Question: at which biaxial strain in the (0001) plane does the mean nearest-neighbour distance of MgZn6Se7 (R3m) reach 2.449 Å, within 0.001 Å? The answer is obtained from PET-MAD-S 1.6+D3(BJ) calculations in UPET. Calculations are available only at -0.8, 0, +0.8 and +1.6 %.

At 0 %, the calculation yields 2.445 Å. It is known that stretching a crystal usually moves its atoms apart. As the value so far is too low, the search continued with +0.8 %. The result was 2.449 Å. This meets the target within the tolerance. No further runs were made.